Using the unnamed code with PBEsol, we calculate the ionisation energy of 13 films that contain beryllium one at a time until one comes within 0.06 eV of 4.89 eV. For reference, the following table lists the band gap of each candidate, taken from earlier calculations.

| candidate | crystal structure | film | band gap (eV) |
|---|---|---|---|
| ZnBeTe2(110) | I-42d | 6.2 Å | 1.33 |
| Be5Sn5Sb4P6(110) | – | 10 Å, Sb at the surface | 0.43 |
| BeO(101) | P4_2/mnm | 9.3 Å | 5.57 |
| BeAg2SnS4(100) | I-4 | 11.3 Å | 1.22 |
| Zn2BeTeSe2(11-20) | P3m1 | 8.0 Å | 2.08 |
| Be4CdSe2S3(11-20) | R3m | 7.2 Å | 2.74 |
| BeSnP2(110) | I-42d | 5.7 Å | 0.16 |
| Be5Sn5As4P6(110) | – | 10 Å, As at the surface | 0.23 |
| MgBe2As2(11-20) | P-3m1 | 15.1 Å | 0.60 |
| BeSnAs2(110) | I-42d | 11.9 Å | 0.28 |
| ZnBeGeSnP4(100) | I-4 | 8.1 Å | 0.68 |
| Zn2BeSe2S(11-20) | P3m1 | 9.5 Å | 2.24 |
| Na2Be2O3(001) | P2_1/c | 4.9 Å | 2.98 |

Earlier work on films that contain beryllium suggests a helpful rule for them: where the band gap is larger, the ionisation energy is mostly higher as well. This guides the choice. We begin with ZnBeTe2(110), whose ionisation energy comes out as 5.36 eV. That is too high, so we turn to a crystal with a smaller band gap: BeSnAs2(110), whose band gap is 0.28 eV. It gives 4.90 eV. So this crystal is the one sought, found in two runs.